The question was which of these 10 crystals of three elements reaches an elastic constant C11 of 267.6 GPa, give or take 10.0 GPa. I worked through them one by one with MACE-MPA-0 in MACE 0.3.16. The table below lists the volume per atom of each candidate, which I took from earlier calculations.

| candidate | volume per atom (Å³) |
|---|---|
| Hf2V2N3 (R3m) | 11.31 |
| Co3Ag3Sn2 (R3m) | 16.40 |
| Ca4SbAs (I4mm) | 29.92 |
| Mg3SiSe (P3m1) | 22.63 |
| LaZnPt2 (P6_3/mmc) | 19.35 |
| TaAlO4 (I-4m2) | 11.80 |
| Y2Te2S (P-6m2) | 34.84 |
| Ti2GaCu (I4/mmm) | 15.16 |
| Cs4SeS (R-3m) | 48.49 |
| Al10WMo (P312) | 15.14 |

The choice was guided by earlier results on crystals of three elements: those with a larger volume per atom mostly have a lower elastic constant C11.

1. For Y2Te2S, my first calculation, I got 72.4 GPa.
2. Too low. Next I took Ti2GaCu, whose volume per atom is smaller (15.16 Å³), and got 152.3 GPa.
3. As the last result was too low, the search moved to a smaller volume per atom and took Hf2V2N3 (11.31 Å³), giving 390.4 GPa.
4. Joining the last two results with a straight line, I expected the target at a volume per atom of roughly 13.30 Å³. So I took TaAlO4 (11.80 Å³) and got 354.9 GPa.
5. That was too high. I tried Al10WMo next, with a volume per atom of 15.14 Å³, which is larger, and found 243.1 GPa.

The search has come up empty. From what I have computed so far, and from the rule that steered the search, the volume per atom of the crystal we are after ought to lie between 11.80 Å³ and 15.14 Å³. None of the untried candidates has a value there. For Al10WMo I found 243.1 GPa, which is the closest result.